The density of TiCo (CsCl type) should come to 6.852 g/cm³, within 0.020 g/cm³. I search over the pressure, with PET-OMat-S in UPET. Only 0, 4, 8 and 12 GPa can be computed, so I stay with those.

Starting point 8 GPa. Result: 7.019 g/cm³.

So far the result is too high. I know that pressure raises the density. That points to 4 GPa, and there I got 6.862 g/cm³. That is within the tolerance, so I stop here.